Search for a target elastic constant C33 among crystals of space group P4mm

Calculations with PET-OMat-S in UPET, made for one candidate at a time, are used to identify which of 13 crystals of space group P4mm has an elastic constant C33 of 137.3 GPa, within 8.0 GPa. For each candidate, the mean nearest-neighbour distance is known from earlier calculations and is given here.

```
candidate   mean nearest-neighbour distance (Å)
NbCrW2As2                                2.6176
PtRuSiGe                                 2.5021
La2AlCo2As                               2.6334
Ti5Al10Rh                                2.7516
FeCoNi2Si8                               2.3122
SrY2Si2                                  2.8700
Al3CuAg3Pt                               2.6845
HfCrW2N2                                 2.1376
TiVMnNi                                  2.5181
Al3CoNiRh                                2.5083
Na2Al2SiSn                               2.8299
Na2Re2AsP                                2.6424
BaIn2Si2                                 2.8928
```

Earlier results for crystals of space group P4mm show that those with a larger mean nearest-neighbour distance mostly have a lower elastic constant C33, and this guides the choice.

As a starting point, TiVMnNi is calculated, giving an elastic constant C33 of 226.4 GPa. Because the last result is too high, Al3CuAg3Pt is chosen next for its larger mean nearest-neighbour distance, 2.6845 Å. It yields 138.4 GPa. With this value inside the tolerance, the search is complete after two runs.